# Finding the biaxial strain in the (0001) plane that gives InTe (P-6m2) a chosen density

For InTe (P-6m2), the question is which biaxial strain in the (0001) plane gives a density of 5.73 g/cm³ within 0.01 g/cm³. It is answered with PBE+D4 calculations, run in CP2K 2026.2. Runs are possible at -1.5, -0.75, 0, +0.75 and +1.5 %, and not at any setting in between.

Starting at -1.5 %, the calculation gives 5.78 g/cm³.

It is known that stretching a crystal usually lowers its density. As the value obtained so far is too high, the search moves to 0 %, and the result there is 5.68 g/cm³.

Following a straight line through the last two runs, the target lies near -0.75 %. The next run uses -0.75 %, the nearest setting, and gives 5.73 g/cm³.

The result lies within the tolerance, and the search stops here.